# Screening crystals of the Cu3Au type by maximum zone-centre phonon frequency without LO shift

One at a time, 13 crystals of the Cu3Au type are calculated with SevenNet-0 in SevenNet until one has a maximum zone-centre phonon frequency without LO shift of 229.32 cm⁻¹, within 3.00 cm⁻¹. Each candidate has a known volume per atom from earlier calculations. They are as follows.

| candidate | volume per atom (Å³) |
|---|---|
| ThRh3 | 17.74 |
| ZrZn3 | 16.84 |
| CoCu3 | 11.76 |
| GaRu3 | 13.96 |
| Mg3In | 22.84 |
| NiPt3 | 14.56 |
| Co3Mo | 11.63 |
| TiAg3 | 17.65 |
| Ni3Ge | 11.33 |
| Cu3Pt | 12.86 |
| GaCu3 | 12.53 |
| MnAl3 | 14.13 |
| TaHg3 | 20.79 |

In earlier results for crystals of the Cu3Au type, the maximum zone-centre phonon frequency without LO shift was mostly lower where the volume per atom was larger. This rule, limited to crystals of the Cu3Au type, informs the selection. For TaHg3, the first candidate, the maximum zone-centre phonon frequency without LO shift is 122.24 cm⁻¹. That is too low, so next comes a crystal with a smaller volume per atom: GaCu3, at 12.53 Å³. It gives 199.60 cm⁻¹. Below the target, so the search moves to a smaller volume per atom. Ni3Ge, with 11.33 Å³, gives 228.74 cm⁻¹. This is the crystal that was looked for, so the search ends here.